We want to know at which thickness of a film with (001) faces the surface energy of NiSi (P2_13) comes to 1.130 J/m², allowing a deviation of 0.006 J/m². Calculations with PBEsol in VASP 6.6.1 give the answer. The runs can only be made at the following settings: 4.5, 6.7, 8.9 and 11.2 Å.

As a starting point, we take 11.2 Å. The result is 1.071 J/m². The first run used a setting at one end of the range, and its value came out too low. Only settings on one side remain, so the next run uses 6.7 Å. It gives 1.130 J/m². That is close enough to 1.130 J/m², and no further runs are needed.